The question here is at which biaxial strain in the (110) plane the mean nearest-neighbour distance of KNbO3 (cubic perovskite) reaches 2.1694 Å, within 0.0020 Å. I answer it with calculations using PBE in VASP. The calculations can be set up at -2.25, -1.5, -0.75 and 0 %, and at no other settings.

At 0 % the result is 2.1795 Å. The value so far is too high. Since stretching a crystal usually moves its atoms apart, the next run moves to -1.5 %, which gives 2.1569 Å. A straight line through the last two runs reaches the target at about -0.67 %. The nearest available setting is -0.75 %, which gives 2.1682 Å. This meets the target of 2.1694 Å within the tolerance, which ends the search.